There are 15 candidates, all crystals of space group Pmmm. The goal is a maximum zone-centre phonon frequency without LO shift of 753 cm⁻¹, with a tolerance of 30 cm⁻¹. Calculations use PET-OMAD-S in UPET, one crystal at a time. Earlier calculations give the volume per atom of each candidate:

```
candidate    volume per atom (Å³)
Ti3NbSi2Ge2                15.185
Na6SiTe                    37.221
GaCdCu                     17.558
ZrTaGe2                    17.526
Hf3TiC4                    11.715
ZrTaSi2                    16.442
Sc2ZrAs2Se2                21.858
Tl2Pt10AsP                 16.158
Na3Cu3AsN                  25.712
YTaB4                      10.177
HfWO4                      11.789
Ti2VMoSi4                  13.814
Ag3AuPd3Sb                 16.295
Ti2SiGe                    14.817
CsSnI2Cl                   40.473
```

The choice is guided by earlier results for crystals of space group Pmmm. There, a larger volume per atom usually means a lower maximum zone-centre phonon frequency without LO shift.

1. The opening candidate, ZrTaSi2, yields 402 cm⁻¹.
2. That is too low. The next candidate has a smaller volume per atom: YTaB4, at 10.177 Å³. It gives 841 cm⁻¹.
3. By a linear estimate, the target lies near a volume per atom of 11.433 Å³. The next candidate is Hf3TiC4 (11.715 Å³), the closest left. It gives 696 cm⁻¹.

The target of 753 cm⁻¹ was not reached. The results point to a volume per atom between 10.177 Å³ and 11.715 Å³ for the wanted crystal. This follows from the rule that guided the search. No untried candidate has a volume per atom in that window. The best result was 696 cm⁻¹, for Hf3TiC4.